## Adjusting biaxial strain in the (001) plane to set the volume per atom of ZnCd2Te3 (I-4m2)

Calculations with PBE in GPAW 26.7.0 were used to find the biaxial strain in the (001) plane at which the volume per atom of ZnCd2Te3 (I-4m2) came to 32.76 Å³, to within 0.04 Å³. Runs were available for -3, -2, -1 and 0 %, and only for these.

The run at 0 % came first and yielded 33.60 Å³. The value so far was too high. Because stretching a crystal usually gives it more volume, the next run used -2 %, which gave 33.04 Å³.

A linear estimate from the last two runs put the target at about -3.0 %. The run was made at -3 %, the closest setting available, and gave 32.74 Å³. This lay close enough to 32.76 Å³, and the search was ended after three runs.

Every run mentioned above appears in the table that follows, ordered as it was carried out.

| strain (%) | volume per atom (Å³) |
|---|---|
| 0 | 33.60 |
| -2 | 33.04 |
| -3 | 32.74 |